I wanted the pressure at which Zr2SN2 (P-3m1) has a lattice parameter c of 6.34 Å, to within 0.01 Å. To find it, I ran PBEsol in VASP. Runs are possible at 0, 2, 4 and 8 GPa and at no other settings.

The first run, at 0 GPa, gives 6.37 Å. The result so far is too high. Since pressure usually shortens the lattice parameters, I moved to 4 GPa, which gives 6.31 Å. From a linear estimate over the last two runs, the target should be near 2.0 GPa. The nearest setting I can use is 2 GPa: 6.34 Å. That is close enough to 6.34 Å, so I ended the search here.